The task was to find the biaxial strain in the (100) plane that brought the in-plane stress of NiCu4 (C2/m) to 2.4 GPa, within 0.2 GPa. Each run was a PET-MAD-S 1.6 calculation done in UPET. We could only run calculations at -1, -0.5, +0.5 and +1 %, so we limited the search to these settings.

We started at -0.5 % and got -1.3 GPa.

At this point the value was too low. We knew that more stretching needs more tensile stress, so we chose +0.5 % as the next setting, on the side that this pointed to. It gave 1.1 GPa.

A linear estimate from the last two runs put the target near +1.04 %. We used +1 %, the closest setting we could take, and obtained 2.3 GPa.

This met the target of 2.4 GPa within the tolerance, so we stopped.

To review the procedure, the table below shows every run in the order in which it was performed.

| strain (%) | in-plane stress (GPa) |
|---|---|
| -0.5 | -1.3 |
| 0.5 | 1.1 |
| 1 | 2.3 |